Goal: a volume per atom of 23.841 Å³ (within 0.200 Å³) for In3Sn (Cmmm), to be reached by adjusting the share of In replaced by Mg. All runs used PBE in the unnamed plane-wave code. We could run the calculations at 0, 33.3, 66.7 and 100 %, and at no other settings.

First run at 0 %: 27.633 Å³. The result of the first run, made at an end of the range of settings, was too high. That left only the settings on one side. 33.3 % was tried next and gave 25.834 Å³. Fitting a straight line to the last two runs gave about 70 %. The closest setting on hand, 66.7 %, was run next and gave 23.870 Å³. This result was close enough to the target of 23.841 Å³, within the tolerance, and the search was finished.

Runs, in the order made:

```
share replaced (%)  volume per atom (Å³)
0                                 27.633
33.3                              25.834
66.7                              23.870
```